Target: uniaxial stress of Si2GeN4 (P2_1/m) equal to 4.585 GPa, within 0.900 GPa. The strain along [010] under uniaxial stress needed is found from PBEsol calculations in the unnamed code. Runs are possible only at the following settings: -2, -1, +1 and +2 %.

A first run at -2 % gives -9.381 GPa. The value so far is too low. Since more stretching needs more tensile stress, the next setting was taken on the side this indicates: -1 %, which gave -4.570 GPa. A straight line through the last two runs reaches the target at about +0.9 %. The nearest available setting, +1 %, gives 4.339 GPa. This is within the tolerance, and the search ends.